## Volume per atom of AlGa2In2As5 (Cm) versus strain along [001] under uniaxial stress: search for a target value

The volume per atom of AlGa2In2As5 (Cm) should reach 24.943 Å³, within 0.006 Å³. The strain along [001] under uniaxial stress needed for this is found by PBEsol calculations in VASP 6.6.1. Runs can be made at 0, +0.5, +1 and +1.5 % and at no other settings.

We start at 0 % and obtain 24.814 Å³.

As the value is too low and stretching a crystal usually gives it more volume, the next run uses +0.5 %. The result is 24.856 Å³.

A straight line through the two latest results meets the target near +1.54 %, so +1.5 % is run next. It gives 24.941 Å³.

This lies within the tolerance, and the search is complete.

The table lists every run above in the order carried out.

\begin{tabular}{lr}
\hline
strain (\%) & volume per atom (Å³) \\
\hline
0 & 24.814 \\
0.5 & 24.856 \\
1.5 & 24.941 \\
\hline
\end{tabular}